Finding a given density among crystals that contain fluorine

Among 14 crystals that contain fluorine, the aim is one with a density of 3.91 g/cm³, within 0.10 g/cm³. Candidates are calculated one after another with PBE+D3 in SIESTA 5.4.2. The mean atomic mass of each candidate is already known and is listed below.

| candidate | mean atomic mass (u) |
|---|---|
| CsKF2 (P4/mmm) | 52.5 |
| LaOF (P4/nmm) | 58.0 |
| CsNaF2 (P4/mmm) | 48.5 |
| BaClF (P4/nmm) | 63.9 |
| Zn3CdF8 (Pm-3m) | 38.4 |
| CsAgF2 (P4/mmm) | 69.7 |
| CaMgF4 (Cmc2_1) | 23.4 |
| Ag2BrF (P4/nmm) | 78.7 |
| MgZnPF (P-6m2) | 34.9 |
| BaIF (P4/nmm) | 94.4 |
| Sr2CaF6 (Immm) | 36.6 |
| Rb2CaMgF6 (Fm-3m) | 34.9 |
| CsLiZnF4 (P4/mmm) | 40.2 |
| LiAgF2 (R-3m) | 38.2 |

Among crystals that contain fluorine, a higher mean atomic mass has mostly gone with a higher density in earlier results. That guided the choice here.

The search begins with BaIF, whose density is 5.50 g/cm³.

Above the target. BaClF has a lower mean atomic mass, 63.9 u, and gives 4.61 g/cm³.

The last two results give a linear estimate of about 39.9 u for the mean atomic mass. Among the remaining candidates, CsLiZnF4 is nearest at 40.2 u. It gives 4.06 g/cm³.

Too high. I moved to a lower mean atomic mass with LiAgF2 (38.2 u), which gives 5.15 g/cm³.

Against the rule of thumb, LiAgF2 moved the value away from the target. The mean atomic mass evidently does not decide alone. I continued from there. Since the value is too high, the next choice is CaMgF4, whose mean atomic mass is lower at 23.4 u. The result is 3.02 g/cm³.

Too low. I moved to a higher mean atomic mass with Sr2CaF6 (36.6 u), which gives 3.95 g/cm³.

That meets the target of 3.91 g/cm³, and the search stops after six runs.